Worked exercise: from a list of 13 crystals of space group P4/nmm, identify one with a minimum direct gap of 1.9 eV, give or take 0.2 eV. The calculations use PBEsol in GPAW 26.7.0 and are done one by one.

We begin with the formation energy of each candidate, known from previous calculations and set out below.

```
candidate  formation energy (eV/atom)
SrCdSbF                        −1.769
BaIF                           −3.009
MgPbO2                         −1.721
KCdP                           −0.365
BaClF                          −3.310
BaCdAsF                        −1.859
LiBeP                          −0.597
VPO5                           −2.224
KCaBi                          −0.714
CsNaSe                         −0.802
BaAgTeF                        −1.962
BaBrF                          −3.196
NaCuTe                         −0.463
```

Earlier results for crystals of space group P4/nmm show that those with a higher formation energy mostly have a smaller minimum direct gap. We use this to guide the choice.

For the first candidate, BaClF, we obtain a minimum direct gap of 5.2 eV.

Since the value is too high, we choose CsNaSe, with a higher formation energy of −0.802 eV/atom, and obtain 1.5 eV.

The result is below the target. The next candidate should have a lower formation energy, and MgPbO2, at −1.721 eV/atom, gives 1.8 eV.

The answer is MgPbO2, which gives 1.8 eV. This took three runs.